**Locating a required surface energy among films that contain copper**

Among 15 films that contain copper, one is sought whose surface energy lies within 0.04 J/m² of 1.72 J/m². Each candidate is calculated in turn with EAM in LAMMPS.

The mean nearest-neighbour distance of each candidate is known from earlier calculations and is listed below.

| candidate | crystal structure | film | mean nearest-neighbour distance (Å) |
|---|---|---|---|
| AlCu3Pt4(100) | I4/mmm | 7.9 Å | 2.593 |
| Ni2Cu3(100) | C2/m | 3.6 Å | 2.469 |
| Co2Cu(110) | I4/mmm | 9.0 Å | 2.487 |
| Fe2NiCu(110) | P4/mmm | 3.6 Å | 2.490 |
| TiAl2Cu(100) | Imm2 | 6.8 Å | 2.706 |
| CoCu(11-20) | R-3m | 6.2 Å | 2.480 |
| CoNi2Cu(110) | Pmm2 | 6.0 Å | 2.484 |
| AlCu3(001) | Pmmn | 9.1 Å | 2.507 |
| Co3Cu(111) | Cu3Au type | 4.1 Å | 2.473 |
| CuAu2(0001) | P-3m1 | 13.2 Å | 2.682 |
| Cu4Ag3Pt(11-20) | R3m | 5.4 Å | 2.569 |
| Al4Cu3(100) | C2/m | 8.7 Å | 2.552 |
| Al2CuAg2(001) | C2/m | 9.3 Å | 2.747 |
| AlCu5(100) | C2/m | 6.3 Å | 2.548 |
| ZrAlCu2(110) | Heusler | 4.4 Å | 2.745 |

The choice is guided by earlier results for films that contain copper: in most of them, a larger mean nearest-neighbour distance is accompanied by a lower surface energy. Al4Cu3(100) is calculated first, giving a surface energy of 1.22 J/m². The result falls short of the target. The next candidate therefore has a smaller mean nearest-neighbour distance: Ni2Cu3(100) (2.469 Å), which gives 2.76 J/m². Joining the two latest results by a straight line places the target near a mean nearest-neighbour distance of 2.525 Å. AlCu3(001), with 2.507 Å, is the nearest remaining candidate and yields 1.35 J/m². A straight line through the last two results puts the target at a mean nearest-neighbour distance of about 2.497 Å. Of the remaining candidates, Fe2NiCu(110) (2.490 Å) comes nearest, and it gives 1.62 J/m². Estimate (straight line through the last two results): mean nearest-neighbour distance about 2.484 Å. Nearest remaining: CoNi2Cu(110) (2.484 Å). Result: 1.73 J/m². This is the crystal that was sought, and the search ends.